### How to find the biaxial strain in the (100) plane that gives Ba2TiPbO6 (Amm2) a wanted density

Our question is simple to state: what biaxial strain in the (100) plane brings the density of Ba2TiPbO6 (Amm2) to 6.69 g/cm³, to within 0.02 g/cm³? Calculations with SevenNet-l3i5 in SevenNet will tell us. Runs are available at 0, +1.2, +2.4 and +3.6 % and at no other settings.

The first run, at 0 %, gives 6.81 g/cm³. Our current value is too high. Because stretching a crystal usually lowers its density, the next run uses +1.2 %, and the result is 6.70 g/cm³. That is within the tolerance, and no further runs are needed.